The aim is the biaxial strain in the (0001) plane at which GeC (R-3m) has a Poisson's ratio of 0.2238, within 0.0040. Runs with PBEsol in Quantum ESPRESSO are used to find it. Runs are available only at -2.4, -1.2, 0, +1.2 and +2.4 %.

At 0 %, the first result is 0.1796. With the result too low and only one run so far, a second is made at -1.2 %: 0.1961. A linear estimate points to roughly -3.2 %, so the next run is at the nearest setting, -2.4 %. It gives 0.2258. The target of 0.2238 is met within the tolerance, and the search is complete.